# Setting the density of PbZrO3 (Cmcm) with the strain along [100] under uniaxial stress: a worked example

Which strain along [100] under uniaxial stress gives PbZrO3 (Cmcm) a density of 8.08 g/cm³? We accept any result within 0.01 g/cm³. To find out, we run r2SCAN calculations in VASP. Keep in mind that only a few settings are available. They are 0, +0.8, +1.6 and +2.4 %.

Our starting point is 0 %. There the calculation gives 8.12 g/cm³. The current value is too high. Here the physics helps, since stretching a crystal usually lowers its density. The next setting is therefore +1.6 %. It gives 8.05 g/cm³.

Let us use a straight line through the last two results. It suggests about +0.91 %. The closest setting we can run is +0.8 %. The result there is 8.08 g/cm³. We have hit the target within the tolerance. The search is over.